Among 11 crystals of space group Pm-3, we look for a Young's modulus of 294.75 GPa within 9.00 GPa, calculating one candidate after another with PET-MAD-S 1.6 in UPET 0.3.1. The table lists the volume per atom for each candidate, taken from earlier calculations.

| candidate | volume per atom (Å³) |
|---|---|
| IrW7 | 15.843 |
| MgNb6In | 18.757 |
| Nb6AlAu | 17.674 |
| Nb6AlPb | 18.439 |
| Nb6SnPb | 18.987 |
| Nb6AlIn | 18.181 |
| AlPtMo6 | 15.309 |
| Nb6AlAs | 17.251 |
| AlMo6Ge | 15.129 |
| Ta7Ir | 17.462 |
| Nb6AuIr | 17.437 |

Candidates are chosen using a trend seen in earlier results for crystals of space group Pm-3. Those with a larger volume per atom mostly show a lower Young's modulus.

First, Nb6SnPb: the result is 152.35 GPa. Since the value is below the target, we turn to Nb6AlAs, with a smaller volume per atom of 17.251 Å³. It returns 166.89 GPa. This is too low, so the next candidate has a smaller volume per atom: AlPtMo6, with 15.309 Å³. It gives 328.84 GPa. A linear estimate from the last two results gives a volume per atom of about 15.718 Å³. The closest remaining candidate is IrW7, at 15.843 Å³, which yields 319.19 GPa. Status: no match found. The rule guiding the search, together with the results so far, puts the required volume per atom between 15.843 Å³ and 17.251 Å³. None of the candidates not yet computed lies there. Closest result: IrW7, with 319.19 GPa.